**Films with (11-20) faces screened for a prescribed surface energy**

This section describes a search among 8 films with (11-20) faces for a surface energy of 0.42 J/m², with a tolerance of 0.04 J/m². Calculations are performed with PET-MAD-S 1.6 in UPET 0.3.1, one candidate at a time. Below, each candidate is listed with its mean nearest-neighbour distance from earlier calculations.

```
candidate,crystal structure,film,mean nearest-neighbour distance (Å)
Mg3HgTe3S(11-20),P3m1,4.5 Å,2.602
CaCdAsCl(11-20),P-6m2,7.0 Å,2.632
Li4CdP2(11-20),R-3m,10.9 Å,2.443
AlCuAg(11-20),R3m,4.3 Å,2.508
In2SbP(11-20),P3m1,4.4 Å,2.569
Al2InAsP2(11-20),P3m1,4.0 Å,2.354
InGaZnO4(11-20),R3m,8.3 Å,1.940
Mg2PBr(11-20),R3m,12.7 Å,2.460
```

Candidates are selected using a trend found in earlier results for films with (11-20) faces: those with a larger mean nearest-neighbour distance mostly have a lower surface energy. The search starts with Al2InAsP2(11-20), which gives 0.67 J/m². This result is above the target, so a crystal with a larger mean nearest-neighbour distance is taken next: Mg2PBr(11-20), whose mean nearest-neighbour distance is 2.460 Å. It gives 0.44 J/m². With this result inside the tolerance, the crystal is identified as the one sought, after two runs.